The search covers 12 crystals of space group P3m1 that contain arsenic, with a target maximum zone-centre phonon frequency without LO shift of 244 cm⁻¹ and a tolerance of 10 cm⁻¹. The maximum zone-centre phonon frequency without LO shift of one candidate at a time is calculated with r2SCAN in the unnamed plane-wave code.

The table lists the mean nearest-neighbour distance of the candidates, as obtained in earlier calculations.

\begin{tabular}{lr}
\hline
candidate & mean nearest-neighbour distance (Å) \\
\hline
In3AsPN & 2.38 \\
B3SbAsP & 2.04 \\
In6Sb3As2P & 2.69 \\
Al3SbAsP & 2.45 \\
Al3Ga3AsP5 & 2.38 \\
Ga3InSb2As2 & 2.56 \\
Ga3SbAsP & 2.44 \\
In4SbAs2P & 2.64 \\
Al6As5P & 2.43 \\
Ga2InAs3 & 2.48 \\
In3SbAsP & 2.63 \\
Al3Ga3Sb5As & 2.61 \\
\hline
\end{tabular}

In earlier results for crystals of space group P3m1 that contain arsenic, the maximum zone-centre phonon frequency without LO shift is mostly lower when the mean nearest-neighbour distance is larger. This relation is used to select the next candidate. The search starts with Ga3SbAsP, which gives 351 cm⁻¹. The value lies above the target, so Ga3InSb2As2, whose mean nearest-neighbour distance is larger at 2.56 Å, is calculated next. It gives 246 cm⁻¹. The search ends here, since this crystal meets the target within the tolerance.